The question is which of 9 crystals that contain barium reaches a Young's modulus of 84 GPa, with a tolerance of 8 GPa. Candidates are calculated individually with PBE in GPAW 26.7.0.

For each candidate, the mean nearest-neighbour distance from earlier calculations is given below.

| candidate | structure | mean nearest-neighbour distance (Å) |
|---|---|---|
| BaAl2P2 | P6_3/mmc | 2.6282 |
| Ba2AlAs | Amm2 | 3.0819 |
| BaSrCl4 | P4/mmm | 3.0939 |
| BaNbO3 | cubic perovskite | 2.2307 |
| Ba3PbTe4 | Pm-3m | 3.4854 |
| Ba4Se3O | Pm-3m | 3.2466 |
| BaTiO3 | cubic perovskite | 2.1816 |
| Ba6SiGeI4 | Fdd2 | 3.3913 |
| BaAlGa | P-6m2 | 2.9633 |

The candidates are crystals that contain barium. For such crystals that contain barium, earlier results link a larger mean nearest-neighbour distance with a lower Young's modulus in most cases. The choice relies on this link.

For the first candidate, Ba2AlAs, the Young's modulus comes out as 43 GPa. Since the value is below the target, a crystal with a smaller mean nearest-neighbour distance is chosen next. This is BaAlGa (2.9633 Å), which gives 60 GPa. The value falls short of the target, so the search moves to a smaller mean nearest-neighbour distance. BaAl2P2, at 2.6282 Å, gives 98 GPa. The search ends without a match. Judging from the results so far and the rule guiding the search, the wanted crystal should have a mean nearest-neighbour distance between 2.6282 Å and 2.9633 Å, but none of the remaining candidates falls in that range. The closest result was that of BaAl2P2, at 98 GPa.